**Finding the biaxial strain in the (100) plane that gives HfPbO3 (Amm2) its wanted density**

This search targets a density of 9.54 g/cm³, within 0.02 g/cm³, for HfPbO3 (Amm2). The variable is the biaxial strain in the (100) plane, and MACE-MPA-0 calculations in MACE 0.3.16 supply each value. We restrict the runs to -1.2, 0, +1.2 and +2.4 %, and no intermediate settings are computed.

The search starts at -1.2 %, where the result is 10.01 g/cm³.

The search now has a value that is too high. Because stretching a crystal usually lowers its density, it turns to +1.2 %, and this run produces 9.70 g/cm³.

The two most recent runs define a straight line that meets the target at about +2.4 %. The run at +2.4 %, the nearest available setting, gives 9.55 g/cm³.

With this result inside the tolerance, the search concludes.